For MgF2 (rutile), the distance to the site's neighbours depends on the share of F replaced by O. This search finds the share of F replaced by O that gives a distance to the site's neighbours of 1.9984 Å, within 0.0030 Å. The calculations are done with HSE06 in the unnamed code. The available settings are limited to 0, 3.12, 6.25 and 12.5 %.

At 6.25 %, the first run gives 2.0437 Å.
The target is lower than this result. A second point is needed to find the direction. At 0 %, the value is 1.9967 Å.
The result matches the target of 1.9984 Å within the tolerance. No further runs are needed.
From the runs, the setting for exactly 1.9984 Å is estimated at about 0.23 % by interpolation.